Among 10 crystals that contain boron, which reaches an effective hole mass of 0.9 mₑ to within 0.1 mₑ? Calculations with VASP at the r2SCAN level, one crystal at a time, decide it. From earlier calculations, the candidates have the following band gaps:

```
candidate,structure,band gap (eV)
RbZn2BBr2O3,R32,4.3
B3SbAsP,Imm2,0.7
GaBSbP,P3m1,0.9
Ta2NbTl3B2O12,Amm2,2.4
Ga3BAs4,P-43m,0.8
Ga2BAsP2,I-4m2,0.7
Sc3In4BN8,P3m1,0.7
AlInB2N4,P3m1,1.3
ScAl2B5N8,Cm,2.8
AlIn4BN6,P3m1,0.4
```

Earlier results for crystals that contain boron show that those with a larger band gap mostly have a larger effective hole mass, which guides the choice.

1. The search begins with GaBSbP, at 0.2 mₑ.
2. Since the value is too low, we pick Ta2NbTl3B2O12 with its larger band gap (2.4 eV) and obtain 1.1 mₑ.
3. Above the target, hence AlInB2N4 next, whose band gap of 1.3 eV is smaller. Result: 0.9 mₑ.

That is within tolerance. This crystal is the one looked for, and the search ends.